Calculations with PBEsol in VASP 6.6.1 are used to determine the thickness of a film with (11-20) faces at which VSiC2 (R3m) has a work function of 4.798 eV, to within 0.010 eV. Calculations are available only at the following settings: 4.6, 6.2, 7.7 and 9.3 Å.

The search opens with a run at 9.3 Å, which gives 4.520 eV. Starting from an end setting, the search obtained a value below the target, so only settings on the opposite side remain under consideration. Of these, 6.2 Å is taken next and gives 4.577 eV.

That moved toward the target without reaching it. Continuing in the same direction to 4.6 Å gives 4.804 eV. That result is close enough to the target, so no further runs are needed. In total the search took three runs.

The table below lists every run described above, in the order in which it was carried out.

| thickness (Å) | work function (eV) |
|---|---|
| 9.3 | 4.520 |
| 6.2 | 4.577 |
| 4.6 | 4.804 |